## Finding the biaxial strain in the (100) plane that gives HfPtS4 (P2/m) the wanted mean nearest-neighbour distance

For HfPtS4 (P2/m), the mean nearest-neighbour distance is to be brought to 2.4442 Å, within 0.0006 Å, by varying the biaxial strain in the (100) plane. Calculations with PBE+D3(BJ) in GPAW supply the values. Calculations are available only at -0.75, 0, +0.75 and +1.5 %.

The first run, at 0 %, gives 2.4456 Å. The current result is too high, and stretching a crystal usually moves its atoms apart. This points to -0.75 % as the next setting. The run there gives 2.4426 Å. The results for -0.75 % and 0 %, two neighbouring settings, enclose the target of 2.4442 Å, yet neither is within the tolerance. No setting is found. The best available is 0 %, with 2.4456 Å. Linear interpolation between the two suggests about -0.35 %.